Adjusting pressure to set the minimum direct gap of GaB5P2N4 (Cm)

The aim was a minimum direct gap of 1.439 eV for GaB5P2N4 (Cm), with a tolerance of 0.010 eV, reached by varying the pressure. All runs were done in CP2K at the LDA level. Runs were available for 0, 0.5, 1 and 2 GPa, and only for these.

Starting at 1 GPa, the calculation returned 1.508 eV. The value was above the target. With one run only the direction was unknown, so 0.5 GPa was tried next, giving 1.446 eV. This lay close enough to 1.439 eV, and the search was ended after two runs.